Selecting from cadmium-doped crystals that contain nitrogen by change in volume per atom

This search goes through 9 cadmium-doped crystals that contain nitrogen to find one with a change in volume per atom of 4.037 % within 0.040 %. The calculations use r2SCAN in the unnamed plane-wave code, one crystal at a time. The following table lists the distance to the site's neighbours of each candidate, taken from earlier calculations.

| candidate | crystal structure | defect | mean distance to neighbours (Å) |
|---|---|---|---|
| CuBC4N4 | P-43m | Cd-doped, cell of 40 atoms | 2.1643 |
| ScAlIn2N4 | P2/m | Cd-doped, −1% biaxial strain in the (001) plane, cell of 32 atoms | 2.3207 |
| ScAl2GaN4 | Pm | Cd-doped, cell of 32 atoms | 2.1795 |
| GaAl3N4 | Pm | Cd-doped, cell of 32 atoms | 2.1824 |
| GaAlN2 | Cm | Cd-doped, cell of 36 atoms | 2.1742 |
| MgGa2SiN4 | I-42m | Cd-doped, cell of 40 atoms | 2.1758 |
| AlGaIn2N4 | I-4 | Cd-doped, cell of 32 atoms | 2.2000 |
| AlIn3N4 | P-43m | Cd-doped, cell of 32 atoms | 2.2429 |
| WN | WC type | Cd-doped, cell of 36 atoms | 2.3447 |

In earlier results for cadmium-doped crystals that contain nitrogen, crystals with a larger distance to the site's neighbours were mostly found to have a smaller change in volume per atom. This is taken into account when selecting the next candidate.

The search begins with Cd-doped ScAl2GaN4. Its calculated change in volume per atom is 2.393 %.

This is too low, so a crystal with a smaller distance to the site's neighbours is next: Cd-doped CuBC4N4, whose distance to the site's neighbours is 2.1643 Å. It gives 4.062 %.

The search is complete after two runs, with this crystal as the result.